In this exercise, we look for the biaxial strain in the (100) plane at which CsPbBrCl2 (P4/mmm) has a volume per atom of 41.310 Å³, to within 0.200 Å³. The calculations use PBE in Quantum ESPRESSO. Keep in mind that runs exist for -2.4, -1.2, 0, +1.2 and +2.4 % only.

We start at −2.4 % and get 38.106 Å³. So far the value is too low. Since stretching a crystal usually gives it more volume, the next run uses 0 %, which gives 39.676 Å³. A straight line through the last two runs reaches the target at about +2.5 %. The nearest available setting is +2.4 %, which gives 41.305 Å³. This lies within the tolerance of the target, so no further runs are needed.